The aim is to find the share of Ga replaced by Al at which the density of GaInN2 (P3m1) reaches 6.172 g/cm³, within 0.060 g/cm³. This is determined from r2SCAN calculations in the unnamed plane-wave code. The available settings are limited to 0, 33.3, 66.7 and 100 %.

Starting at 66.7 %, the result is 5.836 g/cm³. This is below the target, and one run does not show which direction raises it, so a second run is made at 0 %. It gives 6.561 g/cm³.

The linear estimate from the last two runs is about 36 %. The closest setting that can be run is 33.3 %, and it gives 6.205 g/cm³. This run is within the tolerance. No further settings are tried.